Which of 9 crystals of space group P6_3mc has a mean nearest-neighbour distance of 2.8281 Å, within 0.0200 Å? To find out, the mean nearest-neighbour distance was calculated for one candidate after another with PET-OMat-S+D3(BJ) in UPET 0.3.1. The table below gives the mean atomic mass of every candidate, which was known beforehand.

```
candidate  mean atomic mass (u)
AlSe                      52.98
HgTe                     164.09
Ga2InAs3                  79.84
CdS                       72.23
NbGaC2                    46.66
Ga2InP3                   57.86
Zn2SeS                    60.45
MoTeS                     85.20
TaInC2                    79.95
```

For crystals of space group P6_3mc, earlier results suggest that a higher mean atomic mass usually goes with a larger mean nearest-neighbour distance. This trend helped to decide which candidate to try next.

The calculation for CdS, the first candidate, gives 2.5387 Å.

As this is too low, a crystal with a higher mean atomic mass was needed, and MoTeS, at 85.20 u, gives 2.5155 Å.

Contrary to the rule of thumb, MoTeS is further from the target, so other factors besides the mean atomic mass must play a part. The search continues. Since the result is too low, I moved to HgTe, whose mean atomic mass is higher at 164.09 u, and this gives 2.8362 Å.

As this falls within the tolerance, this crystal is the one sought, and no further crystals were examined.